Using Quantum ESPRESSO with PBEsol, a series of runs for NaRhO2 (R-3m) was made to locate the biaxial strain in the (11-20) plane that gives a bulk modulus of 120.72 GPa to within 1.00 GPa. Only the settings 0, +1, +2 and +3 % were accessible in the calculations.

At 0 %, the initial value is 129.32 GPa.
Here the opening run sat at a limit of the range and came out too high. The search therefore turns to the remaining side, where +2 % gives 113.83 GPa.
From a straight line through the two most recent results, the target should be met at roughly +1.1 %. At +1 %, the nearest available setting, the result is 121.37 GPa.
This lies within the tolerance, so the search ends here.